Crystals that contain zinc: locating a crystal with a prescribed minimum direct gap

From 11 crystals that contain zinc, a crystal with a minimum direct gap of 4.76 eV, within 0.10 eV, was sought. Each candidate was calculated individually with HSE06 in VASP 6.6.1. These calculations were performed on structures previously relaxed with r2SCAN. The table below lists the mean atomic mass, known in advance for each candidate.

```
candidate,mean atomic mass (u)
ZnIn4CdO8 (F-43m),54.65
MgZnAsCl (P3m1),50.01
Mg3Zn2O5 (R-3m),28.37
Mg2Zn5O7 (R3m),34.82
MgZn2Cd3O6 (P31m),49.02
V2ZnO6 (C2/m),29.25
ZnAl4CdO8 (F-43m),29.55
ZnGeN2 (Pna2_1),41.51
Zn6SeS5 (P3m1),52.63
ZnAlGaO4 (R3m),32.30
KZnF3 (cubic perovskite),32.29
```

Earlier results for crystals that contain zinc had shown a tendency for those with a higher mean atomic mass to have a smaller minimum direct gap, and the search made use of this.

The first candidate was ZnIn4CdO8, for which the minimum direct gap came out as 2.73 eV.

The value was below the target. A crystal with a lower mean atomic mass, ZnGeN2 at 41.51 u, was calculated next and yielded 3.26 eV.

Since the value fell short of the target, the next candidate had a lower mean atomic mass. This was Mg2Zn5O7 (34.82 u), which gave 2.70 eV.

For Mg2Zn5O7, the value moved away from the target in spite of the rule of thumb. Other factors besides the mean atomic mass evidently played a role, and further candidates were calculated. The next candidate, Mg3Zn2O5, was chosen for its lower mean atomic mass of 28.37 u, because the previous value was too low. It gave 4.71 eV.

This crystal met the requirement, and the search ended after four runs.